### Searching among crystals that contain rubidium for a given maximum zone-centre phonon frequency without LO shift

Which of 14 crystals that contain rubidium has a maximum zone-centre phonon frequency without LO shift of 511 cm⁻¹, to within 50 cm⁻¹? The maximum zone-centre phonon frequency without LO shift is calculated with PBE in Quantum ESPRESSO 7.5, one candidate at a time.

Earlier calculations have provided the volume per atom for every candidate. These are collected in the following table.

```
candidate,structure,volume per atom (Å³)
CsRbSnCl6,F-43m,32.882
RbO,Immm,23.243
RbScF4,P4/mbm,17.864
Rb2HfF6,P-3m1,18.623
RbBe2BO3F2,R32,13.218
RbBF4,P4/mbm,12.891
RbKMg2F6,Fm-3m,13.704
RbKIBr,P4/mmm,44.947
RbMgF3,cubic perovskite,14.084
RbCaIBr2,Pmma,40.870
RbAu3O2,P-3m1,26.926
RbVCl3,P6_3/mmc,27.622
CsRbH2,P4/mmm,30.688
RbSnIBr2,P4/mmm,43.266
```

For crystals that contain rubidium, earlier results indicate that the maximum zone-centre phonon frequency without LO shift is mostly lower where the volume per atom is larger. We let this steer the search.

For the first candidate, RbCaIBr2, we obtain a maximum zone-centre phonon frequency without LO shift of 193 cm⁻¹. Since the value is too low, we choose CsRbSnCl6, with a smaller volume per atom of 32.882 Å³, and obtain 282 cm⁻¹. The target has not been reached, and so the next choice is RbAu3O2, with a smaller volume per atom (26.926 Å³). This gives 519 cm⁻¹. RbAu3O2 meets the target with 519 cm⁻¹, after three runs.